Tuning the mean nearest-neighbour distance of ZnAlGaSe4 (I-4) by changing the pressure

The task: find the pressure at which ZnAlGaSe4 (I-4) has a mean nearest-neighbour distance of 2.4166 Å, give or take 0.0009 Å. Calculations with PBEsol, run in VASP 6.6.1, will answer it. Before you choose, check which settings are available. The calculations exist only for 0, 0.5, 1 and 2 GPa.

Our first try is at 2 GPa, and it gives 2.3986 Å. So far the value is too low. Since pressure usually brings the atoms closer together, the next setting should lie on the side this points to, so we try 0.5 GPa. It gives 2.4117 Å. Using a straight line through the two latest results, the estimate is about -0.06 GPa. The closest setting we can use is 0 GPa, and it yields 2.4164 Å. We are now within the tolerance, which ends the search after three runs.